We want the biaxial strain in the (0001) plane at which GaIn3Cd2O8 (R-3m) has a strain normal to the plane of -0.9 %, within 0.1 %. To find it, runs are made with PBE in Quantum ESPRESSO. Calculations can be run only at the following settings: -1.6, -0.8, +0.8 and +1.6 %.

At +1.6 %, the starting point, the result is -1.3 %.
The current value is too low. It is known that a crystal that is stretched in a plane usually gets thinner across it, so the appropriate next step is +0.8 %, for which the value is -0.7 %.
The search ends without a setting that fits. Between +0.8 % and +1.6 %, which sit next to each other among the available settings, the results bracket -0.9 % but both miss the tolerance. The nearer one is +0.8 %, giving -0.7 %, and a straight-line estimate places the target at about +1.07 %.